This study identifies, by calculation, the biaxial strain in the (10-10) plane required for the mean nearest-neighbour distance of MgCdSeS (P3m1) to equal 2.5521 Å within 0.0010 Å. All runs use SevenNet-l3i5 as implemented in SevenNet. The search is restricted to the discrete settings -2.4, -1.6, -0.8 and 0 %.

An initial run at 0 % yields 2.5608 Å. The present value is too high. Because stretching a crystal usually moves its atoms apart, the appropriate next setting is -0.8 %, and this yields 2.5517 Å. Agreement with 2.5521 Å is thus achieved within the tolerance, concluding the search after two runs. Interpolation indicates that exactly 2.5521 Å corresponds to roughly -0.765 %.